Out of 9 crystals of space group P6_3mc that contain antimony, I want one whose minimum direct gap comes to 0.6 eV within 0.1 eV. The calculations use HSE06 in VASP 6.6.1, and I do them for one candidate at a time. Before these calculations, all structures had been relaxed with r2SCAN.

The table below gives the known mean atomic mass of each candidate.

| candidate | mean atomic mass (u) |
|---|---|
| LiMgSb | 51.0 |
| Ga4SbAs3 | 78.2 |
| Ga4SbP3 | 61.7 |
| LiCdSb | 80.4 |
| LiZnSb | 64.7 |
| Ga4SbN3 | 55.3 |
| AlGaInSb3 | 96.1 |
| CaAlSbO | 51.2 |
| LiBeSb | 45.9 |

Earlier results for crystals of space group P6_3mc that contain antimony show that those with a higher mean atomic mass mostly have a smaller minimum direct gap. This relation guides the choice among the candidates.

1. First run: LiMgSb, giving 2.0 eV.
2. That is too high, so the next candidate should have a higher mean atomic mass. I chose LiCdSb, whose mean atomic mass is 80.4 u. It gives 0.7 eV.

This is the crystal I was looking for, so the search ends here.